Which of 9 crystals of space group Pmn2_1 has a band gap of 1.67 eV, within 0.20 eV? The band gap is calculated with B3LYP in VASP 6.6.1, one candidate at a time. Before these calculations, the structures had been relaxed with PBEsol.

Below, each candidate is listed with its mean atomic mass, which is known beforehand.

| candidate | mean atomic mass (u) |
|---|---|
| InHO2 | 37 |
| AlHO2 | 15 |
| GaHO2 | 26 |
| GaAgHg2S4 | 88 |
| ScHO2 | 19 |
| GaCd2AgS4 | 66 |
| FeTeSe | 87 |
| AlSbAsP | 64 |
| AlInAsP | 62 |

In crystals of space group Pmn2_1, as earlier results show, the band gap is mostly smaller where the mean atomic mass is higher. This points to which candidate to take.

The first candidate is GaHO2, with a band gap of 5.56 eV. Too high. A higher mean atomic mass should help, so the next candidate is GaCd2AgS4, with a mean atomic mass of 66 u. It gives 2.54 eV. To bring the value down, we pick a crystal whose mean atomic mass is higher: FeTeSe, at 87 u. The result is 1.79 eV. This is the crystal we were looking for, so the search ends here.